Finding the biaxial strain in the (001) plane that gives MgGeO3 (C2/m) a chosen mean nearest-neighbour distance

The goal is the biaxial strain in the (001) plane at which MgGeO3 (C2/m) has a mean nearest-neighbour distance of 1.7952 Å, to within 0.0006 Å. Each run uses rigid-ion Morse in LAMMPS 22 Jul 2025. Calculations can be done for -2, -1, 0, +1 and +2 % and for no other setting.

The first setting tried is 0 %. It yields 1.7879 Å. The value so far is too low. Since stretching a crystal usually moves its atoms apart, the next setting is +1 %. It gives 1.7915 Å. Assuming a straight line through the last two runs, the target falls at about +2.0 %. The nearest setting, +2 %, gives 1.7950 Å. This meets the target, 1.7952 Å, within the tolerance. The search took three runs.